My aim in this section is to find the pressure at which SrTiNbSnO6 (F-43m) attains a lattice parameter a of 7.9299 Å, to within 0.0050 Å. The calculations were done with PBE, using CP2K. Calculations are available only at the following settings: 0, 2.5, 5 and 7.5 GPa.

A first calculation at 0 GPa yields 8.0364 Å. The value so far is too high. Since pressure usually shortens the lattice parameters, I move to 2.5 GPa, which gives 7.9984 Å. A straight line through the last two runs reaches the target at about 7.0 GPa. The nearest available setting is 7.5 GPa, and there I obtain 7.9291 Å. The result falls within the tolerance, and three runs were enough to reach it.